The question here is which pressure gives ReWSe4 (P2_1/m) a lattice parameter c of 12.3157 Å, within 0.0300 Å. We calculate the lattice parameter c with PBE+D3(BJ), using VASP. We can only run the calculations at 0, 2, 4 and 6 GPa.

The search starts at 4 GPa, where the result is 12.1002 Å. So far the result is too low. We know that pressure usually shortens the lattice parameters. This points to 2 GPa, which yields 12.3075 Å. The search stops here, with two runs in total, because this value matches 12.3157 Å closely enough.